Task: among 11 crystals that contain gallium, find one with a longitudinal speed of sound of 5.11 km/s, within 0.10 km/s. I compute one candidate at a time, using PET-MAD-S 1.6 in UPET.

Earlier calculations give the mean nearest-neighbour distance of each candidate:

```
candidate       structure  mean nearest-neighbour distance (Å)
GaAg2Sn             P-6m2                                2.841
AlGa3Sb3P            Pmm2                                2.566
Ga5In3C6               Pm                                2.042
Al2GaInSb4             Cm                                2.681
Ga2In4Sb3As2P          C2                                2.552
Al2GaIn5Sb2As6         Pm                                2.577
Li5GaTeN2          P4/mmm                                2.114
AlGa4P4N               Cm                                2.190
Al3GaP4             P-43m                                2.368
Y3ScGa2N6              Cm                                2.064
Al3GaSbAs3            R3m                                2.498
```

Previous results for crystals that contain gallium link mean nearest-neighbour distance and longitudinal speed of sound. Those with a larger mean nearest-neighbour distance mostly have a lower longitudinal speed of sound, and I choose on that basis. Al2GaInSb4 comes first. It gives 4.09 km/s. Below target. The next choice is Al3GaSbAs3, with a smaller mean nearest-neighbour distance of 2.498 Å, giving 5.12 km/s. That is the crystal sought. I needed two runs to find it.